A crystal is sought among 14 films with (100) faces whose ionisation energy lies within 0.2 eV of 5.7 eV. The candidates are calculated in turn with HSE06, run in VASP. All calculations used structures previously relaxed with PBE. The band gap of each candidate is known from earlier calculations and is listed below.

```
candidate,crystal structure,film,band gap (eV)
Al3SbAs2(100),I-4m2,8.3 Å,1.5
LiP5(100),Pna2_1,10.5 Å,1.3
ScGaO3(100),C2/m,12.7 Å,5.1
Al5AsP3N(100),–,"8 Å, N at the surface",2.0
YTaO4(100),I-4m2,8.0 Å,5.0
VAlO4(100),I-4m2,7.4 Å,2.7
Al2O3(100),C2/m,11.6 Å,6.0
TiO2(100),–,"9 Å, O at the surface",3.9
AlIn2Sb3(100),I-4m2,9.2 Å,1.4
ZrO2(100),P4_2/nmc,9.1 Å,4.3
Al2GaAs2P(100),Imm2,8.0 Å,2.0
Ga3Sb2P(100),I-4m2,8.5 Å,1.0
GeO2(100),rutile,9.0 Å,3.7
Si3S2O4(100),–,"8 Å, S at the surface",5.8
```

Among films with (100) faces, earlier results show a common trend: the larger the band gap, the higher the ionisation energy, in most cases. This trend directs the search. For TiO2(100), chosen first, the result is 8.7 eV. A candidate with a smaller band gap should bring the value down. The next one is Ga3Sb2P(100), whose band gap is 1.0 eV, and it gives 5.0 eV. Joining the last two results by a straight line gives a band gap of about 1.5 eV for the target. Among those left, Al3SbAs2(100) is closest, at 1.5 eV, and it gives 5.4 eV. The last value is too low. Choosing a larger band gap leads to Al5AsP3N(100), with a band gap of 2.0 eV, which gives 5.7 eV. Its result lies within the tolerance, so this is the crystal that was looked for.